The search concerns 13 crystals that contain molybdenum. The aim is to find one with a maximum zone-centre phonon frequency without LO shift of 156.2 cm⁻¹ ± 20.0 cm⁻¹, calculating the candidates one at a time with PBE in GPAW 26.7.0. For all candidates, the mean atomic mass is known in advance. The values are as follows.

| candidate | mean atomic mass (u) |
|---|---|
| HfMoC (P3m1) | 95 |
| Ag3Mo (Fm-3m) | 105 |
| AlNi2Mo (Heusler) | 60 |
| WMoSi4 (P4/nmm) | 65 |
| WMo2Si6 (C222) | 60 |
| MoSi2 (P6_422) | 51 |
| W3MoSi8 (Cmmm) | 73 |
| FeNiPtMo (P4mm) | 101 |
| MoGePbO6 (P312) | 52 |
| HfMo (Cmmm) | 137 |
| MoSi2 (P6_222) | 51 |
| TiMo (Cmmm) | 72 |
| TiMo3 (Pm-3n) | 84 |

The choice is guided by earlier results for crystals that contain molybdenum. In these, a higher mean atomic mass mostly accompanies a lower maximum zone-centre phonon frequency without LO shift. Starting with W3MoSi8, the result is 433.4 cm⁻¹. Since the value is too high, the search moves to a higher mean atomic mass. FeNiPtMo, with 101 u, gives 248.8 cm⁻¹. A straight line through the two most recent points reaches the target at a mean atomic mass of roughly 115 u. The nearest candidate left is Ag3Mo, at 105 u, and its result is 164.8 cm⁻¹. The search is complete. This crystal is the one that was looked for.